Which of 12 films that contain antimony has a surface energy of 0.66 J/m², within 0.01 J/m²? The surface energy is calculated for one candidate at a time, with r2SCAN in VASP 6.6.1. The following table lists the candidates together with their mean nearest-neighbour distance, taken from earlier calculations.

```
candidate	crystal structure	film	mean nearest-neighbour distance (Å)
GaSb(10-10)	wurtzite	15.2 Å	2.63
Al3Sb2As(010)	Imm2	19.1 Å	2.53
Al3BiSbAs(11-20)	P3m1	6.4 Å	2.57
Al3Ga2Sb5(100)	Imm2	6.5 Å	2.66
Ga3In2Sb5(100)	Imm2	8.9 Å	2.69
In5Sb3As2(11-20)	R3m	9.0 Å	2.73
In3SbAsP(010)	Cm	6.6 Å	2.61
Na3SbS4(001)	I-43m	7.1 Å	2.55
SbO2(001)	C2/c	9.1 Å	2.00
InSb(110)	zinc blende	11.7 Å	2.83
SrCu2Sb2(100)	P4/nmm	4.5 Å	2.67
GaIn2Sb3(100)	Imm2	9.0 Å	2.72
```

A trend known from earlier results for films that contain antimony was used: a larger mean nearest-neighbour distance mostly goes with a lower surface energy.

The calculation for the first candidate, InSb(110), yields 0.45 J/m².

Since the value is too low, a candidate with a smaller mean nearest-neighbour distance is chosen. GaIn2Sb3(100) (2.72 Å) gives 0.46 J/m².

The last value lies below the target. Moving to a smaller mean nearest-neighbour distance, GaSb(10-10) (2.63 Å) is calculated, and 0.48 J/m² is obtained.

A crystal with a smaller mean nearest-neighbour distance is required, as the last value is too low. Al3Sb2As(010), whose mean nearest-neighbour distance is 2.53 Å, yields 0.66 J/m².

The target 0.66 J/m² is thereby met, so this crystal was taken as the one looked for.